At what biaxial strain in the (001) plane does FeCo (Cmmm) reach a volume per atom of 10.6 Å³, to within 0.1 Å³? I run PBEsol calculations in GPAW to answer that. The available runs cover -3, -2, -1 and 0 %, with nothing in between.

The first result, at −2 %, is 10.8 Å³.

At this point the result is too high, and stretching a crystal usually gives it more volume. That points to −3 %, and the run there gives 10.6 Å³. That is within the tolerance, and the search stops here.